**Which biaxial strain in the plane normal to [001] gives ZrO2 (P4_2/nmc) the volume per atom we want**

Using PBE in the unnamed plane-wave code, we look for the biaxial strain in the plane normal to [001] at which ZrO2 (P4_2/nmc) reaches a volume per atom of 11.73 Å³, allowing 0.06 Å³ either way. Runs can only be done at the following settings: -4.02, -1.39, 0, +0.38, +1.13, +1.95 and +3.48 %.

The first result, at 0 %, is 11.54 Å³. We know that stretching a crystal usually gives it more volume. With the current value too low, that points toward +0.38 %, which comes out at 11.61 Å³. The last two runs, joined by a straight line, point to about +1.03 %. So we take +1.13 %, the closest available setting, which gives 11.76 Å³. The target of 11.73 Å³ is met within the tolerance, and the search ends here.